## Identifying one of the films that contain magnesium with a specified electron affinity

Among 8 films that contain magnesium, a crystal with an electron affinity of 3.9 eV is sought, within a tolerance of 0.1 eV. Each candidate is calculated in turn, with PW91 in SIESTA 5.4.2. Prior to these calculations, all structures had been relaxed using PBEsol. The table below lists the band gap of the candidates, taken from previous calculations.

```
candidate,crystal structure,film,band gap (eV)
MgSe(11-20),wurtzite,4.2 Å,3.3
MgZnCd2S4(11-20),P3m1,6.0 Å,2.6
Mg2Zn3Se2S3(11-20),R3m,5.9 Å,3.0
Mg3HgTe3S(11-20),P3m1,11.1 Å,1.8
Mg4CdS5(100),I-4m2,8.1 Å,2.9
MgGeN2(100),Pna2_1,13.8 Å,1.4
MgZnO2(010),C2/m,4.5 Å,0.2
MgGeO3(001),C2/c,5.1 Å,2.8
```

Previous results for films that contain magnesium point to an opposing tendency, namely that a larger band gap mostly accompanies a smaller electron affinity. This informs the choice.

1. For MgGeO3(001), the first candidate, the calculation gave 3.4 eV.
2. The result falls short of the target. The next candidate is therefore MgGeN2(100), whose band gap is smaller at 1.4 eV. Its result was 3.2 eV.
3. For MgGeN2(100), the result moved in the wrong direction. This shows that the band gap is not all that matters. The search continues with the remaining candidates. As the value is too low, the search moved to a smaller band gap, choosing MgZnO2(010) (0.2 eV). The calculation gave 3.9 eV.

This identifies the crystal in question, and no further candidates were examined.